## Target formation energy among crystals that contain cobalt

Among 9 crystals that contain cobalt, one with a formation energy of -0.319 eV/atom, within 0.020 eV/atom, was sought. Each candidate was calculated in turn with r2SCAN in VASP 6.6.1.

Earlier calculations had already given the mean nearest-neighbour distance of every candidate. These values are listed below.

```
candidate,mean nearest-neighbour distance (Å)
CoNi5Ir2Si8 (Pm),2.29
CoNi3Si4 (Pmc2_1),2.26
CrAl2FeCo4 (R-3m),2.44
NbCo6Mo (P-6m2),2.46
Mg2Co3Ni3C2 (P-4m2),2.03
CoCuRhIr (P3m1),2.58
CoSi2 (fluorite),2.30
TiCoSi (half-Heusler),2.40
Mn3GaCo4 (I4_1/amd),2.45
```

The choice was guided by earlier results for crystals that contain cobalt, in which a larger mean nearest-neighbour distance mostly went with a higher formation energy. The calculation for Mn3GaCo4, taken first, gave -0.197 eV/atom. Being too high, the result pointed to a smaller mean nearest-neighbour distance. CoSi2 (2.30 Å) was calculated next and gave -0.418 eV/atom. A straight line through the last two results put the target at a mean nearest-neighbour distance of about 2.37 Å. Of the candidates left, TiCoSi came nearest, at 2.40 Å, and gave -0.545 eV/atom. With TiCoSi, the result moved away from the target despite its mean nearest-neighbour distance. The rule of thumb did not hold here, and the search went on. Since the value fell short of the target, CrAl2FeCo4, with its larger mean nearest-neighbour distance of 2.44 Å, was taken next, giving -0.315 eV/atom. The crystal sought had been found, after four runs.